### Screening crystals that contain aluminium for a chosen density

One at a time, 12 crystals that contain aluminium are calculated with PBE in VASP until one has a density of 3.9 g/cm³, within 0.1 g/cm³.

The mean atomic mass of each candidate is already known:

```
candidate          mean atomic mass (u)
Na2Al2SiAs (P4mm)                    34
Sc4AlInBN7 (Cm)                      31
YAlN2 (Ima2)                         36
Al2In2As3P (P1)                      67
YAlGa2N4 (Cm)                        39
ScAlO3 (R32)                         24
AlGa2Sb2As (Cm)                      81
AlNi2Cu3 (Pm)                        56
Ti3V3Al2C4 (P3m1)                    33
TaAlN2O (Fmmm)                       50
YScAl2O6 (R32)                       28
AlGaIn2AsN3 (Pm)                     55
```

The choice is guided by earlier results for crystals that contain aluminium: where the mean atomic mass is higher, the density is mostly higher as well.

Calculated first, Ti3V3Al2C4 gives 4.7 g/cm³.

This is above the target. A candidate with a lower mean atomic mass should help, and ScAlO3 has one, at 24 u. Its result is 3.9 g/cm³.

That meets the target of 3.9 g/cm³, and the search stops after two runs.